Among 8 crystals of space group C222, one with a refractive index of 1.79, within 0.02, was sought. Candidates were calculated one after another with PBE in VASP 6.6.1.

Each candidate's band gap, as obtained in earlier calculations, is given in the following table.

```
candidate  band gap (eV)
ZrHf2TiO8            2.9
Hf2GeO6              4.3
TiGe2O6              4.0
Ti2GeO6              3.7
Zr2GeO6              4.5
GeC2O6               4.0
ZrHfTi2O8            2.2
HfGe2SnO8            1.8
```

For crystals of space group C222, earlier results indicated that the refractive index was mostly lower when the band gap was larger. Candidates were picked on that basis.

The search began with Zr2GeO6, which gave 1.66. Too low. A smaller band gap was sought, and TiGe2O6, at 4.0 eV, gave 1.72. The last two results, joined by a straight line, pointed to a band gap of about 3.4 eV. Among the remaining crystals, Ti2GeO6 was closest at 3.7 eV, giving 1.80. This crystal met the target, so the search stopped here.